### Finding the biaxial strain in the (010) plane that gives B6PN5 (Cm) a chosen strain normal to the plane

The aim is to find the biaxial strain in the (010) plane that brings the strain normal to the plane of B6PN5 (Cm) to −0.244 % within 0.050 %. We calculate this with r2SCAN+D3(BJ)-ATM in the unnamed code. We compute this quantity only at -2, -1, +1 and +2 %.

We start at +2 % and obtain −0.451 %. So far the value is too low. The known trend that a crystal that is stretched in a plane usually gets thinner across it points toward −1 %, and the run there produces 0.255 %. From a linear estimate, the target lies at about +1.1 %. The nearest setting we can use is +1 %, and it yields −0.233 %. With this value inside the tolerance around the target of −0.244 %, the search concludes.